In this example we ask which of 10 crystals of three elements has a minimum direct gap of 0.872 eV, within 0.200 eV. The minimum direct gap is calculated for one candidate at a time, using PBE+D3 in GPAW. These calculations start from crystal structures that had been relaxed with r2SCAN.

For every candidate the mean atomic mass is already known, as listed in the following table.

| candidate | structure | mean atomic mass (u) |
|---|---|---|
| AlGaS3 | C2/m | 38.6 |
| MgSnAs2 | I-42d | 73.2 |
| KBiS2 | R-3m | 78.0 |
| Cd5HgS6 | Cm | 79.6 |
| NaNO2 | Imm2 | 17.2 |
| AlCuO2 | P6_3/mmc | 30.6 |
| KBaI3 | P4/mbm | 111.4 |
| MgSiO3 | R-3 | 20.1 |
| AlPO4 | P3_121 | 20.3 |
| GaAlSb2 | Pmc2_1 | 85.1 |

To choose among the candidates, we can draw on earlier results for crystals of three elements. In these, crystals with a higher mean atomic mass mostly have a smaller minimum direct gap. A first calculation is made for AlCuO2. The result is 2.725 eV. This is too high, so we next choose a crystal with a higher mean atomic mass: KBiS2, whose mean atomic mass is 78.0 u. It gives 1.796 eV. The result exceeds the target. Following the rule of thumb, we move to a higher mean atomic mass and calculate GaAlSb2, whose mean atomic mass is 85.1 u. The result is 0.524 eV. If we draw a straight line through the last two results, we expect the target near a mean atomic mass of 83.2 u. The closest remaining crystal is Cd5HgS6 (79.6 u), which yields 0.802 eV. This is the crystal we were looking for, and the search ends here after four runs.